## Determination of the biaxial strain in the (001) plane at which GaAl3N4 (Cm) attains a specified minimum direct gap

This entry determines, by calculations with HSE06@PBE in GPAW, the biaxial strain in the (001) plane that brings the minimum direct gap of GaAl3N4 (Cm) to 5.002 eV within 0.010 eV. The geometries were taken from an earlier relaxation with PBEsol. Only the settings -2.25, -1.5, -0.75 and 0 % may be used for the runs.

The initial run is made at 0 % and gives 4.853 eV. The search began at the end of the range. That first value was too low. So the remaining settings all lie on one side. Next comes -0.75 %, which gives 4.934 eV. A linear estimate from the last two results places the target near -1.38 %. The closest setting that can be used is -1.5 %, which yields 4.999 eV. The result meets the target within the tolerance, and the search stops here, after three runs.